To find out which biaxial strain in the (11-20) plane brought the volume per atom of Zr2HfV2N5 (R-3m) to 10.90 Å³ (within 0.04 Å³), I did a series of calculations in VASP with PBEsol. The set of settings open to calculation was 0, +1.5, +3 and +4.5 %, and nothing else.

My first run was at 0 %. It gave 10.39 Å³. Since stretching a crystal usually gives it more volume and the current value was too low, the next run went to +3 %. That run gave 10.80 Å³. The result had moved toward the target without reaching it, so I pushed on to +4.5 % and got 11.02 Å³. No setting hit the target. The results for +3 % and +4.5 %, which are neighbours among the available settings, bracketed 10.90 Å³, but neither was within the tolerance. The closest was +3 % at 10.80 Å³, and a straight line between the two results reaches the target at about +3.7 %.